The mean nearest-neighbour distance of Hf5GaSn3 (P6_3/mcm) is to reach 2.8278 Å within 0.0006 Å. The strain along [1-100] under uniaxial stress needed is found by calculations with MACE-MPA-0 in MACE 0.3.16. Calculations can be run at -1.5, -1, -0.5 and 0 % and at no other settings.

The first run, at 0 %, gives 2.8398 Å. As stretching a crystal usually moves its atoms apart, a value that is too high points to −1 %. That run gives 2.8317 Å. A straight line through the last two results points to about −1.48 %. The nearest setting, −1.5 %, gives 2.8278 Å. The search is complete after three runs, as this result lies within tolerance.